# Finding the number of layers that gives MgI2 (CdI2 type) a target minimum direct gap

The goal is the number of layers that brings the minimum direct gap of MgI2 (CdI2 type) to 4.683 eV, within 0.005 eV. We calculate with r2SCAN+D3(BJ) in GPAW. Runs exist only at the following settings: 1, 2, 3 and 4 layers.

We start at 3 layers and obtain 4.696 eV. That is too high, and one run does not show which way to go, so a second run follows at 1 layer. It gives 4.784 eV.

The value moves away from the target. We switch direction and run at 4 layers, which yields 4.683 eV. The target, 4.683 eV, is reached within the tolerance, and the search stops.